**Share of Hf replaced by Zr and the elastic constant C33 of HfSe2 (CdI2 type): locating a target value**

Find the share of Hf replaced by Zr for which the elastic constant C33 of HfSe2 (CdI2 type) equals 58 GPa, within 1 GPa. The calculations use PET-OMat-S+D3(BJ) and run in UPET 0.3.1. Calculations are available only at 0, 25, 75 and 100 %.

The first setting is 25 %. The value there is 52 GPa.

The value is below the target. We do not yet know the direction. A second run at 75 % gives 58 GPa. That is within the tolerance, and no further run is needed.